For PbF2 (fluorite), the pressure is sought at which the heat capacity at 300 K equals 23.85 J/(K·mol of atoms) to within 0.06 J/(K·mol of atoms). The runs are done with PBEsol in VASP. The available settings are limited to 5, 10, 15 and 20 GPa.

At 10 GPa, the first result is 23.29 J/(K·mol of atoms).

Too low, but the direction is not yet known, so the next run is at 5 GPa. It gives 23.84 J/(K·mol of atoms).

This is within the tolerance. The search ends after two runs.